We searched 10 crystals of space group C222_1 that contain oxygen for a crystal whose band gap equals 2.14 eV to within 0.10 eV, calculating one candidate at a time with PBE in GPAW. The table below lists the mean atomic mass, known in advance for each candidate.

| candidate | mean atomic mass (u) |
|---|---|
| HfSiO4 | 45 |
| Sc3TaO7 | 39 |
| BaTiO3 | 47 |
| MgZn2O3 | 34 |
| TiSiO4 | 23 |
| SiCO4 | 17 |
| ZrSiO4 | 31 |
| SiPbO4 | 50 |
| SnSiO4 | 35 |
| GeO2 | 35 |

Earlier results for crystals of space group C222_1 that contain oxygen showed that those with a higher mean atomic mass mostly had a smaller band gap. This guided the choice of candidates. Starting with HfSiO4, we obtained 4.69 eV. The result was too high, so a crystal with a higher mean atomic mass was chosen next: SiPbO4, with a mean atomic mass of 50 u. It gave 1.43 eV. A linear estimate from the two most recent results put the target near a mean atomic mass of 49 u. The closest remaining candidate was BaTiO3, with 47 u, which yielded 2.20 eV. This crystal was therefore the one sought, and the search ended.